Selecting a crystal from crystals that contain sulfur by its effective hole mass

Using LDA in Quantum ESPRESSO 7.5, I calculate the effective hole mass of 11 crystals that contain sulfur one at a time until one reaches 0.414 mₑ within 0.050 mₑ.

Earlier calculations provide the minimum direct gap for all candidates, as follows.

| candidate | minimum direct gap (eV) |
|---|---|
| LiYS2O8 (Amm2) | 5.184 |
| LiBS2 (P3m1) | 1.324 |
| Cu2HgSiS4 (I-42m) | 0.519 |
| IrAsS (Pmn2_1) | 1.420 |
| Al2CS (P3m1) | 2.350 |
| GaInS2 (P-6m2) | 0.952 |
| Ag2S (Pn-3m) | 1.743 |
| YAgS2O8 (Amm2) | 2.839 |
| KYS2 (R-3m) | 2.715 |
| SiGeSe2S2 (C2) | 1.593 |
| CdPb2S3 (P-3m1) | 0.578 |

In earlier results for crystals that contain sulfur, the effective hole mass was mostly larger when the minimum direct gap was larger. This guides the search. The search begins with Al2CS. Its effective hole mass is 0.552 mₑ. Above the target. A crystal with a smaller minimum direct gap comes next, SiGeSe2S2 with 1.593 eV, giving 0.511 mₑ. The result is above the target. Next is IrAsS, with a smaller minimum direct gap of 1.420 eV, which gives 0.440 mₑ. This is the crystal I was looking for, so the search ends here.